# On the pressure at which Ga2Au (antifluorite) attains a prescribed mean nearest-neighbour distance

The question is at which pressure the mean nearest-neighbour distance of Ga2Au (antifluorite) reaches 2.5918 Å, to within 0.0050 Å. Calculations with MACE 0.3.16 at the MACE-MPA-0 level are used to answer it. Calculations are, however, available only at 0, 2.5, 5 and 10 GPa, so the answer must be drawn from these settings alone.

A first calculation at 5 GPa produces 2.6329 Å.

It is known that pressure usually brings the atoms closer together. As the result obtained so far is too high, the search moves accordingly to 10 GPa, where the value is 2.5952 Å. The target of 2.5918 Å is thereby met to within the tolerance, and the search stops here.